### Biaxial strain in the (100) plane required for a chosen mean nearest-neighbour distance in ZrHfTi2N4 (Pmmm)

The aim is to find the biaxial strain in the (100) plane at which ZrHfTi2N4 (Pmmm) has a mean nearest-neighbour distance of 2.14 Å to within 0.01 Å, using PBEsol in VASP. Calculations can only be run at the following settings: -2.4, -1.2, 0, +1.2 and +2.4 %.

A first calculation at -1.2 % yields 2.17 Å. The value so far is too high. Since stretching a crystal usually moves its atoms apart, the next run uses -2.4 %, which gives 2.14 Å. That is within the tolerance of the target, so the search stops here.